Searching crystals of space group I-4m2 that contain phosphorus for a target mean nearest-neighbour distance

Here we go through 13 crystals of space group I-4m2 that contain phosphorus, calculating the mean nearest-neighbour distance of one at a time with MACE-MPA-0 in MACE 0.3.16, until one reaches 2.6084 Å within 0.0300 Å.

For guidance, the table below gives the known mean atomic mass of each candidate.

| candidate | mean atomic mass (u) |
|---|---|
| GaIn2P3 | 65.4 |
| In5Bi2P3 | 108.5 |
| GaIn2Bi2P | 124.7 |
| AlB2P3 | 23.6 |
| CdNiPCl | 59.4 |
| Ga3AsP2 | 57.7 |
| GaIn4As4P | 86.0 |
| Ga3PN2 | 44.7 |
| GaTlAsP | 95.0 |
| B8Sb4As3P | 51.8 |
| AlB2PN2 | 17.9 |
| In3As2P | 87.5 |
| Ga2InSbP2 | 73.0 |

The choice is guided by a trend seen in earlier results for crystals of space group I-4m2 that contain phosphorus: a higher mean atomic mass mostly means a larger mean nearest-neighbour distance.

We start with GaIn2P3, which gives 2.4996 Å. Since the value is too low, we move to Ga2InSbP2, which has a higher mean atomic mass (73.0 u). The result is 2.5034 Å. Too low, so we pick a higher mean atomic mass. For GaIn4As4P, with 86.0 u, we get 2.6081 Å. So this is the crystal that matches the target of 2.6084 Å, and the search ends.